Search among 11 films with (100) faces that contain germanium for a work function of 4.72 eV, within 0.05 eV. Each work function is calculated separately, with PBEsol in the unnamed code.

Earlier calculations give the mean nearest-neighbour distance of each candidate:

| candidate | crystal structure | film | mean nearest-neighbour distance (Å) |
|---|---|---|---|
| ThCu2Ge2(100) | I4/mmm | 8.3 Å | 2.529 |
| LaCuAuGe2(100) | I-4m2 | 6.4 Å | 2.631 |
| Y2Ni2Ge(100) | Immm | 6.1 Å | 2.539 |
| ZrPtGe2(100) | Pmn2_1 | 4.1 Å | 2.628 |
| V2CoRuGe2(100) | Pmn2_1 | 9.4 Å | 2.326 |
| NiPdGe2(100) | Pmn2_1 | 3.5 Å | 2.439 |
| Si2Ge2SnPbN8(100) | – | 14 Å, Pb at the surface | 1.816 |
| HfGe2(100) | – | 8 Å, Ge at the surface | 2.624 |
| BaPdSiGe2(100) | I4mm | 9.0 Å | 2.650 |
| BaAg2Ge2(100) | I4/mmm | 6.8 Å | 2.718 |
| Hf2Ge2BiSb(100) | – | 8 Å, Bi at the surface | 2.766 |

Earlier data on films with (100) faces that contain germanium help here. Those with a larger mean nearest-neighbour distance tend to have a smaller work function. So the mean nearest-neighbour distance points to the next candidate.

BaAg2Ge2(100) is calculated first. It gives 3.73 eV. The value falls short. The choice moves to a smaller mean nearest-neighbour distance: V2CoRuGe2(100), at 2.326 Å. It gives 4.69 eV. This is the crystal that was sought.